Calculations with LDA in FLEUR MaX-R8.1, made for one candidate at a time, are to find which of 11 crystals that contain potassium has a band gap of 4.16 eV, within 0.20 eV. The crystal structures had been relaxed beforehand with PBEsol.

The mean atomic mass of each candidate is already known and is listed below.

| candidate | structure | mean atomic mass (u) |
|---|---|---|
| K2TaNbO6 | P4mm | 44.80 |
| KIn9Co2 | P6/mmm | 99.20 |
| KGa9Co2 | P6/mmm | 65.37 |
| KMgCl3 | cubic perovskite | 33.95 |
| KPt2S3 | R-3m | 87.57 |
| KMgF3 | cubic perovskite | 24.08 |
| KLaS2 | R-3m | 60.53 |
| KBr | rock salt | 59.50 |
| KBiO2 | R-3m | 70.02 |
| K2AgAs | Cmcm | 65.25 |
| KLiSe | P4/nmm | 41.67 |

Earlier results for crystals that contain potassium show that those with a higher mean atomic mass mostly have a smaller band gap. This relation guides the choice among the candidates.

First, KBiO2 is calculated. Its band gap comes out as 0.87 eV. Since the value is too low, KLiSe is chosen next for its lower mean atomic mass of 41.67 u. It yields 2.44 eV. The result is too low. The next candidate therefore has a lower mean atomic mass: KMgF3, at 24.08 u, which gives 6.97 eV. A straight line through the last two results puts the target at a mean atomic mass of about 34.99 u. Among the crystals left, KMgCl3 comes nearest, with 33.95 u, and it gives 4.16 eV. The value matches 4.16 eV within the tolerance, so this is the crystal sought.